# Finding the strain along [001] under uniaxial stress that gives Ti2Al5Ag (P2) the wanted volume per atom

Here we search for the strain along [001] under uniaxial stress at which the volume per atom of Ti2Al5Ag (P2) equals 15.947 Å³ to within 0.010 Å³, using PET-OMAD-S in UPET. The workflow supports runs at -2, -1, 0, +1 and +2 % and at no other settings.

To begin with, we calculate at +1 % and get 16.135 Å³.
With the value too high at this point, the physics helps: stretching a crystal usually gives it more volume. Following that, the next setting is 0 %, which gave 16.072 Å³.
A linear estimate based on the last two runs gives about -2.0 %. The closest available choice is -2 %, which yields 15.953 Å³.
This is close enough to the target of 15.947 Å³, and the search ends after three runs.